**Finding the share of Ge replaced by Hf that gives GeSnN2 (Ima2) a chosen mean nearest-neighbour distance**

The task is to find the share of Ge replaced by Hf at which GeSnN2 (Ima2) has a mean nearest-neighbour distance of 1.943 Å, within 0.003 Å, using LDA in VASP. The choice is limited to 0, 25, 50, 75 and 100 %, since runs are possible only there.

The search starts at 50 %, which gives 1.962 Å. A second run is needed to find the direction, as the value is too high. At 25 % it gives 1.949 Å. Continuing in the same direction, a run at 0 % gives 1.942 Å. This is within the tolerance, so the search ends after three runs. Interpolation between the runs puts exactly 1.943 Å at about 3.6 %.

For reference, the runs are listed below in the order they were made.

```
share replaced (%),mean nearest-neighbour distance (Å)
50,1.962
25,1.949
0,1.942
```